Crystals of three elements: search for a crystal with the required minimum direct gap

Among 9 crystals of three elements, a crystal with a minimum direct gap of 2.010 eV (tolerance 0.050 eV) was sought. Each candidate was calculated in turn with r2SCAN+D3(BJ) in VASP 6.6.1. For all candidates, the mean atomic mass was available beforehand, as listed below.

```
candidate  structure  mean atomic mass (u)
HfSn3Se8       P-3m1                  97.2
Sc3SbTe6         R3m                 102.2
Mg3ICl5         P31m                  41.9
GeSnO3          C2/m                  47.9
SiGe3C4        P-43m                  36.8
W4Se5S3         P3m1                 102.2
CdSe4S        Pmn2_1                  76.7
Ga2SeS         P-6m2                  62.6
W4Te3Se5          Cm                 126.1
```

Previous results for crystals of three elements had shown that a higher mean atomic mass was mostly accompanied by a smaller minimum direct gap, and the next pick was based on this.

The search started with Sc3SbTe6, which gave 0.804 eV. The value was below the target. CdSe4S followed, with a lower mean atomic mass of 76.7 u, and yielded 0.908 eV. To bring the value up, a lower mean atomic mass was needed. GeSnO3, at 47.9 u, was calculated and returned 1.225 eV. Since the value fell short of the target, SiGe3C4 was chosen for its lower mean atomic mass of 36.8 u. The result was 2.036 eV. This crystal satisfied the criterion, and the search was closed.